The target for Al2GaInO6 (Cm) is a maximum zone-centre phonon frequency without LO shift of 811.51 cm⁻¹, within 2.00 cm⁻¹. The setting to find is the biaxial strain in the (010) plane, and PBEsol calculations in the unnamed plane-wave code are used for it. The available settings are -3, -2, -1 and 0 %, and no others.

A first run at -1 % comes out at 799.62 cm⁻¹. That is too low. One run alone does not tell which way to go, so the next is at 0 %. It gives 787.91 cm⁻¹. Drawing a straight line through the last two results gives roughly -2.0 %. The nearest setting we can use is -2 %, and it gives 810.51 cm⁻¹. Good enough. The search is finished.

The table below lists every run so far, earliest first.

| strain (%) | max. phonon at Γ, no LO shift (cm⁻¹) |
|---|---|
| -1 | 799.62 |
| 0 | 787.91 |
| -2 | 810.51 |